Finding the pressure that gives Sr2ZrSnO6 (Amm2) a target band gap

At which pressure does the band gap of Sr2ZrSnO6 (Amm2) reach 4.6 eV, within 0.1 eV? We answer this with HSE06@PBE calculations in GPAW 26.7.0. The structures used here had already been relaxed with another method, PBE. The available settings are 0, 2, 4 and 8 GPa, and no others can be used for a run.

We begin with 0 GPa, which gives 4.0 eV. With the first run at one end of the range giving too low a value, the search can only continue toward the other end. The next step is 4 GPa, which yields 4.3 eV. Drawing a straight line through the last two points, we expect the target at about 8.0 GPa. At 8 GPa, the nearest setting we can use, the result is 4.6 eV. With this, we are within the tolerance of the target, and no further runs are needed.